## The share of Hf replaced by Zr at which Hf3Si3N8 (R3) reaches a chosen formation energy

The task is to find the share of Hf replaced by Zr at which the formation energy of Hf3Si3N8 (R3) reaches -1.205 eV/atom, within 0.001 eV/atom. We answer it with PBEsol calculations in the unnamed code. Here the available settings are 0, 33.3, 66.7 and 100 %, and results exist for no others.

We begin at 66.7 % and obtain -1.214 eV/atom. The value is below the target, but one run alone does not show the direction, so we try 33.3 % next and obtain -1.223 eV/atom.

That step went the wrong way, so the next run is at 100 %, in the opposite direction, and gives -1.205 eV/atom. This is within the tolerance, so the search ends here after three runs.